**Finding the pressure that gives Ga3InBiAs3 (Amm2) the wanted lattice parameter b**

For Ga3InBiAs3 (Amm2), we search for the pressure that gives a lattice parameter b of 8.280 Å within 0.008 Å, calculating each setting with PBEsol in VASP 6.6.1. Keep in mind that calculations are available only at 0, 1, 2, 3 and 4 GPa, so the answer has to be one of these settings.

We start at 0 GPa and obtain 8.404 Å. So far the result is too high. Recall that pressure usually shortens the lattice parameters. Following that, we try 1 GPa next and obtain 8.358 Å. A linear estimate from the last two points puts the target near 2.7 GPa. We take the closest setting, 3 GPa, and obtain 8.275 Å. That is within the tolerance, which ends the search after three runs.